**Tuning Sr3ZrSn2O9 (Cmmm) to a chosen in-plane stress by varying the biaxial strain in the (010) plane**

For Sr3ZrSn2O9 (Cmmm), we look for the biaxial strain in the (010) plane at which the in-plane stress comes to 3.069 GPa within 0.600 GPa. All runs use PET-OMAD-S and are done in UPET 0.3.1. Runs can be done at -2, -1, +1 and +2 %, but not at any setting in between or beyond.

We start at −2 % and get −6.447 GPa. So far the value is too low. Since more stretching needs more tensile stress, the next setting to try is +1 %, which gives 2.865 GPa. That is close enough to the target of 3.069 GPa, so the search ends after two runs.